Which of the crystals of space group P-6m2 has the wanted elastic constant C11

Problem: which of the 14 crystals of space group P-6m2 has an elastic constant C11 of 233.34 GPa, to within 20.00 GPa? The elastic constant C11 is calculated with PBEsol in VASP 6.6.1, one candidate at a time. The candidates and their mean nearest-neighbour distances, as found in earlier calculations, are given in the table.

```
candidate  mean nearest-neighbour distance (Å)
HfNbN2                                  2.2089
Na3BrCl2                                2.8434
CsCdCO3F                                1.8374
Y2AlGaO6                                1.9594
BaAlSi                                  2.8305
TaAlMoC                                 2.2930
Zn2PBr                                  2.4838
NbMo3N4                                 2.1603
Y4As2S3                                 2.7168
AlGaIn2O6                               1.9639
Ca2PBr                                  2.8512
Ni2AsP                                  2.3522
LaLuO3                                  2.2888
Nb2Mo3N5                                2.1782
```

We are guided by earlier results for crystals of space group P-6m2: where the mean nearest-neighbour distance is larger, the elastic constant C11 is mostly lower.

Starting with Nb2Mo3N5, the calculated elastic constant C11 is 633.14 GPa. The result is too high, so a crystal with a larger mean nearest-neighbour distance comes next: BaAlSi, with a mean nearest-neighbour distance of 2.8305 Å. It gives 120.27 GPa. A straight line through the last two results puts the target at a mean nearest-neighbour distance of about 2.6867 Å. Of those left, Y4As2S3 is nearest (2.7168 Å) and gives 116.00 GPa. For Y4As2S3 the value moved the wrong way, so the mean nearest-neighbour distance is clearly not the only factor. The search carries on. Since the value falls short of the target, we choose a smaller mean nearest-neighbour distance: Zn2PBr (2.4838 Å), which gives 67.19 GPa. The result for Zn2PBr moved away from the target, against the rule of thumb, so the mean nearest-neighbour distance is not all that counts. The search continues. Since the value falls short of the target, we choose a smaller mean nearest-neighbour distance: HfNbN2 (2.2089 Å), which gives 565.73 GPa. The linear estimate for the mean nearest-neighbour distance is about 2.3922 Å. The nearest candidate left is Ni2AsP (2.3522 Å), giving 240.66 GPa. That is close enough to the target, so this crystal is the answer.